For MnTe (NiAs type), we want a volume per atom of 22.07 Å³ (within 0.04 Å³) and ask which biaxial strain in the (11-20) plane gives it. Calculations with PBEsol in VASP were used to find out. The runs were limited to 0, +1, +2 and +3 %, so no other settings were available to us.

The run at +1 % comes out at 21.78 Å³.

Since stretching a crystal usually gives it more volume and our value was too low, it made sense to try +2 % next. That run gave 22.06 Å³.

With 22.06 Å³ at +2 %, the target is met. Altogether this took two runs.